This study addressed the pressure required for a change in volume per atom of -3.78 % in PtTeSe (P3m1), within 0.10 %. The change in volume per atom was calculated with r2SCAN+rVV10 using VASP. Only the settings 0.5, 1, 1.5 and 2 GPa were available for the calculations.

The starting point was 1.5 GPa, with a result of -2.99 %.

As the value lay above the target and its dependence on the setting was not yet known, a second point at 1 GPa was calculated. It gave -2.14 %.

Drawing a straight line through the last two points gave an estimate of about 1.96 GPa. The nearest available setting was 2 GPa, which gave -3.75 %.

This value fell within the tolerance, so the search was concluded after three runs.